Tuning the minimum direct gap of MgO (P4_2/mnm) by strain along [001] under uniaxial stress

The question here is which strain along [001] under uniaxial stress gives MgO (P4_2/mnm) a minimum direct gap of 3.350 eV, within 0.006 eV, and we settled it with PBE calculations in GPAW. Calculations are available only at -2, -1, 0, +1 and +2 %, so the answer is limited to these settings.

The first run, at 0 %, gives 3.404 eV. As the result is too high and the direction is not yet known, a second run at -1 % followed, giving 3.433 eV.

From a straight line through the two latest points, the target should lie at about +1.9 %. The closest setting, +2 %, gives 3.348 eV. This lies within the tolerance around the target of 3.350 eV, so the search ends after three runs.

For reference, the runs just described are summarised below in the order in which they were performed.

```
strain (%)  minimum direct gap (eV)
0                             3.404
-1                            3.433
2                             3.348
```